Among 8 crystals of the CdI2 type that contain selenium, I am looking for one with an elastic constant C12 of 29.18 GPa, within 1.00 GPa. I calculate the elastic constant C12 one candidate at a time with r2SCAN+D3(BJ) in VASP 6.6.1. I start from earlier calculations, which give the mean nearest-neighbour distance for every candidate:

| candidate | mean nearest-neighbour distance (Å) |
|---|---|
| PtSe2 | 2.514 |
| SnSe2 | 2.713 |
| SiSe2 | 2.460 |
| HfSe2 | 2.662 |
| TiSe2 | 2.546 |
| PdSe2 | 2.521 |
| TaSe2 | 2.592 |
| ZrSe2 | 2.689 |

Earlier results for crystals of the CdI2 type that contain selenium indicate that the elastic constant C12 tends to be lower when the mean nearest-neighbour distance is larger, so I chose candidates with this in mind. The first calculation, for SiSe2, gives 39.37 GPa. Above target, so the next candidate is PdSe2, with a larger mean nearest-neighbour distance of 2.521 Å. It gives 58.94 GPa. Against the rule of thumb, PdSe2 took the result further from the target. The mean nearest-neighbour distance is clearly not the only factor, and the search goes on. Since the result is too high, I moved to SnSe2, whose mean nearest-neighbour distance is larger at 2.713 Å. The result is 29.78 GPa. I therefore ended the search here, since this is the crystal I set out to find.